At which share of In replaced by Al does the Young's modulus of In4AsP3 (I2_12_12_1) reach 79 GPa, within 1 GPa? I answer this with PBE calculations in the unnamed plane-wave code. My calculations cover 0, 12.5, 62.5, 87.5 and 100 % and nothing else.

My first run is at 62.5 % and yields 98 GPa. The value is too high. With only one run the direction is unknown, so I try 12.5 % next, which gives 79 GPa. This meets the target: at 12.5 % the value is 79 GPa, after two runs.